Among 10 crystals of space group P6_3/mmc, one with a formation energy of −0.519 eV/atom, within 0.100 eV/atom, is wanted. The calculations are done with LDA in GPAW 26.7.0, candidate by candidate. Earlier calculations give the mean nearest-neighbour distance for every candidate, as shown in the following table.

| candidate | mean nearest-neighbour distance (Å) |
|---|---|
| TaGe | 2.51 |
| KNbO2 | 2.23 |
| GaInO3 | 1.99 |
| BaCuP | 2.67 |
| InNi2 | 2.46 |
| LiNbO2 | 2.09 |
| NaNbO2 | 2.16 |
| TiBeSi | 2.27 |
| AlInSe3 | 2.53 |
| RbAuTe | 3.01 |

Earlier results for crystals of space group P6_3/mmc show that those with a larger mean nearest-neighbour distance mostly have a higher formation energy. We use this to guide the choice of the next candidate. For InNi2, the first candidate, the calculated formation energy is −0.078 eV/atom. The value lies above the target. We therefore choose a crystal with a smaller mean nearest-neighbour distance, namely TiBeSi (2.27 Å), which gives −0.595 eV/atom. This result meets the tolerance, so this crystal is the one we wanted.